# Screening crystals of three elements by minimum direct gap

Target: a minimum direct gap of 1.112 eV, within 0.200 eV, among 9 crystals of three elements. Candidates were calculated one by one with G0W0@PBE in VASP. Before the calculations, the structures were relaxed using PBEsol.

Each candidate's mean atomic mass, already known, is given below.

```
candidate	mean atomic mass (u)
MgAgF3 (cubic perovskite)	38
HfPdSn (half-Heusler)	135
Cs2PdI6 (I4/mmm)	126
HgGeSe2 (Pmn2_1)	108
YAlO3 (P3m1)	33
MgHgS2 (P-4m2)	72
Ge2TeS (R3m)	76
HfTi3O8 (Cmmm)	38
NaLi5Bi2 (P3m1)	59
```

For crystals of three elements, earlier results show that a higher mean atomic mass mostly goes with a smaller minimum direct gap. The choice of candidate follows this. We began with Cs2PdI6, which gives 0.904 eV. The result is below the target, so we moved to HgGeSe2, whose mean atomic mass is lower at 108 u. It gives 0.857 eV. HgGeSe2 does not follow the rule of thumb: its result lies further from the target, so the mean atomic mass alone is not enough. We continued. Since the value falls short, we chose Ge2TeS, with a lower mean atomic mass of 76 u, and obtained 0.341 eV. With Ge2TeS the result drifted away from the target, against expectation from the mean atomic mass. So the mean atomic mass is not all that counts, and we went on. Since the value falls short, we chose NaLi5Bi2, with a lower mean atomic mass of 59 u, and obtained 1.138 eV. This meets the target of 1.112 eV, so it is the crystal in question.